Using PBEsol in VASP, we look for the biaxial strain in the (0001) plane at which GeSn2C (P6_3mc) reaches a volume per atom of 21.65 Å³, allowing a deviation of 0.06 Å³. Runs exist for -1, 0, +1 and +2 % and for no other settings, so the question has to be answered on this grid.

We start at 0 % and obtain 21.78 Å³.

As stretching a crystal usually gives it more volume, and the present value is too high, the search moves towards -1 %. With this setting we obtain 21.46 Å³. No setting meets the tolerance. The target of 21.65 Å³ falls between the results for the neighbouring settings -1 % and 0 %, and there is no setting between these two to try. Of the two, 0 % comes closer, giving 21.78 Å³. Interpolating linearly, we would expect the target near -0.4 %.